## Finding a target surface energy among films that contain magnesium

This section describes a search among 11 films that contain magnesium for a surface energy of 1.12 J/m², allowing 0.04 J/m². Candidates are calculated one at a time with PET-OMat-S in UPET 0.3.1.

The following table gives the mean nearest-neighbour distance for each candidate. All values come from earlier calculations.

\begin{tabular}{lrrr}
\hline
candidate & crystal structure & film & mean nearest-neighbour distance (Å) \\
\hline
MgZn4S5(100) & Imm2 & 3.8 Å & 2.2818 \\
Mg3Sn(0001) & P6\_3/mmc & 10.4 Å & 3.1222 \\
MgZnTe2(11-20) & R3m & 6.6 Å & 2.6721 \\
MgGaInO4(11-20) & R3m & 8.4 Å & 1.9779 \\
MgScGe2(010) & Amm2 & 6.1 Å & 2.6613 \\
MgCuP(100) & Pnma & 6.5 Å & 2.4149 \\
MgZn2CdS4(11-20) & P3m1 & 3.9 Å & 2.3301 \\
MgAl2(010) & Cmmm & 6.3 Å & 2.8587 \\
MgSc2N(11-20) & P6\_3/mmc & 8.0 Å & 2.3475 \\
MgNiO2(11-20) & R-3m & 8.9 Å & 2.0439 \\
MgTiIn2N4(11-20) & P-6m2 & 3.5 Å & 1.9933 \\
\hline
\end{tabular}

Among films that contain magnesium, a larger mean nearest-neighbour distance mostly goes with a lower surface energy, as earlier results show. This tells us which candidates to try first. The first candidate is MgTiIn2N4(11-20). Its surface energy is 1.31 J/m². This is too high, so the next candidate should have a larger mean nearest-neighbour distance. We take MgNiO2(11-20), with a mean nearest-neighbour distance of 2.0439 Å, and obtain 2.07 J/m². For MgNiO2(11-20) the value has moved the wrong way, although the mean nearest-neighbour distance suggested otherwise. This is a reminder that the mean nearest-neighbour distance is only a rough guide, and the search continues. We are above the target, so a crystal with a larger mean nearest-neighbour distance comes next. For MgZnTe2(11-20), with 2.6721 Å, the value is 0.28 J/m². A straight line through the last two results puts the target at a mean nearest-neighbour distance of about 2.3773 Å. Of the candidates left, MgSc2N(11-20) comes nearest, at 2.3475 Å, and it gives 1.13 J/m². MgSc2N(11-20) meets the target with 1.13 J/m², after four runs.